### Worked exercise: finding the biaxial strain in the (001) plane that gives YSe (rock salt) a chosen basal-plane Drude plasma energy

Exercise: find the biaxial strain in the (001) plane for which the basal-plane Drude plasma energy of YSe (rock salt) equals 6.64 eV to within 0.03 eV. We use PBEsol, as implemented in Quantum ESPRESSO. Runs are possible only at the settings -2, -1, +1 and +2 %.

Start with a run at -2 %. This gives 6.80 eV. The first setting lies at the end of the range. Its value is too high. So the search continues on the one side that is left, with +1 %. This gives 6.40 eV. We draw a straight line through the last two results. It meets the target near -0.8 %. We run at -1 %, the closest setting, and get 6.64 eV. The result agrees with the target 6.64 eV within the tolerance. We stop after three runs.